### Which of the crystals that contain magnesium has the wanted band gap?

Which of 11 crystals that contain magnesium has a band gap of 2.783 eV, within 0.100 eV? The band gap is calculated with r2SCAN in VASP, one candidate at a time. Each candidate's mean atomic mass is given below. It does not need to be calculated:

```
candidate            mean atomic mass (u)
Mg2SiGeAs4 (I-4)                    56.13
MgCd5 (P-62m)                       97.73
MgCd2 (cubic Laves)                 83.04
Mg4ZnSe2S3 (Imm2)                   41.67
MgBe3Te4 (P-43m)                    70.22
Mg2ZnO3 (P6_3/mmc)                  27.00
Mg3Zn2Cd3S8 (C2/m)                  49.84
MgPbSeS (Pmm2)                      85.63
CsMgCl3 (P6_3/mmc)                  52.71
CaMg2CdO4 (Cm)                      33.14
MgSnPb (Fmmm)                      116.74
```

For crystals that contain magnesium, the mean atomic mass and the band gap mostly move in opposite directions in earlier results, with a higher mean atomic mass going with a smaller band gap. The choice below follows this.

The first candidate is Mg3Zn2Cd3S8, with a band gap of 1.270 eV. The result is too low, so the search moves to a lower mean atomic mass. For Mg2ZnO3, with 27.00 u, the value is 2.756 eV. Mg2ZnO3 meets the target of 2.783 eV with 2.756 eV, after two runs.